This section locates, by PET-OMAD-S calculations in UPET, the pressure for which the lattice parameter c of VMoN2 (P4/mmm) equals 4.127 Å within 0.004 Å. Calculations are available only at 0, 5, 10, 15 and 20 GPa.

The calculation at 0 GPa, the starting point, gives 4.190 Å.

The value so far is too high. Since pressure usually shortens the lattice parameters, the next run used 5 GPa, which gave 4.170 Å.

A straight line through the last two runs reaches the target at about 15.7 GPa. The nearest available setting, 15 GPa, gives 4.129 Å.

With this, the search for 4.127 Å is complete after three runs.